### Setting share of Mg replaced by Cd to reach a chosen lattice parameter c in MgZnO2 (P3m1)

This brief records a search for the share of Mg replaced by Cd that brings the lattice parameter c of MgZnO2 (P3m1) to 5.6020 Å, to within 0.0200 Å, using PBEsol as implemented in GPAW. The admissible settings are limited to 0, 33.3, 66.7 and 100 %.

At 0 %, the initial calculation yields 5.1267 Å. An extreme setting was used for the first run, and the resulting value fell short of the target. The remaining settings all lie on one side of it. Of these, 66.7 % came next and gave 5.4042 Å. Because the previous step fell short, the search proceeds further, to 100 %. The value obtained is 5.6151 Å. The value is sufficiently close to the target of 5.6020 Å, and the search is complete after three runs.